### Determination of the biaxial strain in the (001) plane that yields a target density in RbOs2O6 (Fd-3m)

For RbOs2O6 (Fd-3m), the biaxial strain in the (001) plane is sought that yields a density of 6.68 g/cm³, with a tolerance of 0.01 g/cm³. Answers are obtained from PET-OMat-S calculations carried out with UPET. The set of settings at which runs were possible comprises 0, +1, +2 and +3 % and no others.

An initial calculation at 0 % yields 6.93 g/cm³. The current value is too high. As stretching a crystal usually lowers its density, the appropriate next setting is +1 %, for which the calculation returned 6.84 g/cm³. A linear estimate from the last two runs gives about +2.8 %. The nearest setting that can be used is +3 %, yielding 6.68 g/cm³. With this result inside the tolerance, the search is complete after three runs in total.